### On the biaxial strain in the (001) plane needed for a given maximum atomic spin moment in Fe2CoNiB2 (Fmm2)

For Fe2CoNiB2 (Fmm2), the aim is a maximum atomic spin moment of 1.047 μB, within 0.005 μB, and the biaxial strain in the (001) plane needed for it is sought through calculations with LDA in VASP. Runs could be performed at 0, +0.75, +1.5 and +2.25 % and at no other settings.

A first calculation at +1.5 % gives 1.093 μB.

Since the value is too high and a single run gives no direction, a second one follows at 0 %, yielding 1.047 μB.

The result falls within the tolerance, which concluded the search.